For Si2GeO6 (C222), the aim is an in-plane stress of -1.9 GPa, within 0.4 GPa, by adjusting the biaxial strain in the (100) plane. Each run is calculated with rigid-ion Morse in LAMMPS 22 Jul 2025. Calculations are available only at -2, -1, +1 and +2 %.

The search starts at +1 %, which gives 1.9 GPa. The value so far is too high. Since more stretching needs more tensile stress, the next setting is -1 %, which gives -1.9 GPa. This lies within the tolerance, and the search ends after two runs.